**Locating a target mean nearest-neighbour distance among crystals that contain gallium**

Here the task is to find, among 14 crystals that contain gallium, a crystal with a mean nearest-neighbour distance of 2.3733 Å, within 0.0400 Å. The mean nearest-neighbour distance is calculated in VASP with rev-vdW-DF2, candidate by candidate. The search can draw on the mean atomic mass of each candidate, already known and given in the table below.

```
candidate  structure  mean atomic mass (u)
GaInBN3         P3m1                  39.6
KGaBr2Cl2       C2/m                  56.6
GaTe       rock salt                  98.7
Ga2Sn2O5       P-3m1                  50.8
CrGaS2Cl2       Pmm2                  42.8
GaB5P3N3       P-6m2                  21.6
TiGa3         I4/mmm                  64.3
TaGa2Ni       I4/mmm                  94.8
GaCuO2           R3m                  41.3
GaB5P2N4          Cm                  20.1
GaIn3Se4          Pm                  91.3
ScGa2B3P6       P3m1                  33.6
GaGeTe3        P-31m                 105.0
GaBSb2          Aem2                  81.0
```

Previous results for crystals that contain gallium show mean atomic mass and mean nearest-neighbour distance rising mostly together, those with a higher mean atomic mass having a larger mean nearest-neighbour distance. This guides the selection. TiGa3 is taken first, with a result of 2.6665 Å. Since the value is too high, CrGaS2Cl2 is chosen next for its lower mean atomic mass of 42.8 u. It yields 2.3891 Å. The value matches 2.3733 Å within the tolerance, so this is the crystal sought.